The aim here is a density of 10.64 g/cm³ for Mo (bcc), to within 0.05 g/cm³, by adjusting the pressure. Each trial is a calculation with PBE in the unnamed code. Only the following settings can be computed: -2, -1, 0, 0.9, 2.1, 4.5, 9, 15, 22.5 and 30 GPa.

Starting at 0 GPa, the calculation returns 10.09 g/cm³.
With the current result too low, physics offers a clear hint: pressure raises the density. Following that hint, the search moves to 15 GPa, which gives 10.63 g/cm³.
This is close enough to the target of 10.64 g/cm³, so the search stops after two runs.